Candidate search by volume per atom across crystals of three elements

Target: a volume per atom of 13.49 Å³, within 0.80 Å³, among 11 crystals of three elements. Each candidate is calculated in turn with LDA in VASP 6.6.1.

Known values of mean atomic mass for all candidates are given in the following table.

```
candidate         structure  mean atomic mass (u)
LiNbO3                  R3c                    30
BaScO3     cubic perovskite                    46
SrCuS2               P4/nmm                    54
Mg2RuH6               Fm-3m                    17
CaTiO3     cubic perovskite                    27
Ru2Bi2O7              Fd-3m                    67
SnPbSe2                R-3m                   121
Pb2TeSe                R-3m                   155
In2CdO4              spinel                    58
LaPd3S4               Pm-3n                    73
Ca3PbN                Pm-3m                    68
```

For crystals of three elements, earlier results link a higher mean atomic mass to a larger volume per atom in most cases. The choice of candidates follows that trend. A first calculation for SrCuS2 returns 19.63 Å³. That is too high, so a crystal with a lower mean atomic mass is next: CaTiO3, with a mean atomic mass of 27 u. It gives 11.04 Å³. Linear estimate from the last two results: a mean atomic mass of about 35 u. The closest candidate left is LiNbO3, at 30 u, which yields 10.13 Å³. The result for LiNbO3 moved away from the target, against the rule of thumb, so mean atomic mass is not all that counts. The search continues. With the result too low, the search moves to BaScO3, whose mean atomic mass is 46 u, a higher value. It yields 13.95 Å³. That matches the target of 13.49 Å³, and the search ends after four runs.